The question addressed here is what biaxial strain in the (001) plane gives RuO2 (rutile) a mean nearest-neighbour distance of 1.917 Å, to within 0.002 Å. Each step is a calculation with mBEEF, carried out in VASP. The available settings are limited to -2.25, -1.5, -0.75 and 0 %.

The first run, at 0 %, gives 1.931 Å. It is known that stretching a crystal usually moves its atoms apart. As the value at this point was too high, −0.75 % was chosen next and returned 1.921 Å. The last step went in the right direction but not far enough, so the next run is at −1.5 %, further on. It gives 1.911 Å. The search ends without a match. The target of 1.917 Å lies between the results for −1.5 % and −0.75 %, which are neighbours among the available settings, yet both are outside the tolerance. −0.75 % comes closest with 1.921 Å. Interpolating linearly gives roughly −1.05 %.